## Refractive index of NaF (rock salt) as a function of share of Na replaced by Rb

The aim is to set the share of Na replaced by Rb so that NaF (rock salt) reaches a refractive index of 1.41, to within 0.01. Calculations with PBEsol in VASP 6.6.1 are used for this. We can only run the calculations at 0, 25, 50, 75 and 100 %.

To begin, we take 0 %. This yields 1.37. The first setting was the outermost one available. Its value was too low. So the remaining choices all lie on one side. We try 25 % next and obtain 1.41. The result falls within the tolerance. No further runs are needed.